### Selecting from crystals that contain arsenic by maximum zone-centre phonon frequency without LO shift

Among 10 crystals that contain arsenic, which reaches a maximum zone-centre phonon frequency without LO shift of 357.85 cm⁻¹ to within 7.00 cm⁻¹? Calculations with UPET at the PET-OMAD-S level, one crystal at a time, decide it.

The table lists the mean nearest-neighbour distance of each candidate, taken from earlier calculations.

| candidate | structure | mean nearest-neighbour distance (Å) |
|---|---|---|
| LiBeAs | P4/nmm | 2.4180 |
| Al4SbAs3 | R3m | 2.4808 |
| GaIn2As2N | Imm2 | 2.2523 |
| RbCd2AsS | I-4m2 | 2.6518 |
| Al3GaAs2P2 | Fmm2 | 2.3955 |
| In5AsP4 | Cm | 2.5535 |
| Ca2AsCl | R-3m | 2.9011 |
| Zn4SiSn3As8 | C2 | 2.4354 |
| Al3Ga2As2P3 | Cm | 2.3782 |
| AlGa3As3P | Pm | 2.4069 |

Following earlier results for crystals that contain arsenic, in which a larger mean nearest-neighbour distance mostly came with a lower maximum zone-centre phonon frequency without LO shift, the choice is made accordingly.

For LiBeAs, the first candidate, the result is 557.68 cm⁻¹. Too high. Next is RbCd2AsS, with the larger mean nearest-neighbour distance of 2.6518 Å, giving 314.63 cm⁻¹. The last two results, joined by a straight line, suggest a mean nearest-neighbour distance of roughly 2.6102 Å. The remaining candidate nearest to it, In5AsP4 at 2.5535 Å, yields 332.10 cm⁻¹. Below the target, hence Al4SbAs3 next, whose mean nearest-neighbour distance of 2.4808 Å is smaller. Result: 361.71 cm⁻¹. The target, 357.85 cm⁻¹, is met within tolerance, so the search ends with this crystal after four runs.